Aim: find the uniaxial strain along z at which Ru (hcp) has a pressure of -5.2 GPa, within 0.6 GPa. The runs use PBEsol in the unnamed code. Only -3, -2.5, -2, -1.5, -1, -0.5, +0.5, +1, +1.5, +2, +2.5 and +3 % are on offer as run settings.

Starting at +3 %, the result is -9.6 GPa. +0.5 % was chosen next because stretching a crystal lowers the pressure in it and the last value was too low. It comes out at -1.8 GPa.

The last two runs, joined by a straight line, point to roughly +1.59 %. Running at +1.5 %, the nearest available, gives -5.1 GPa. That is near enough to -5.2 GPa. Search finished after three runs.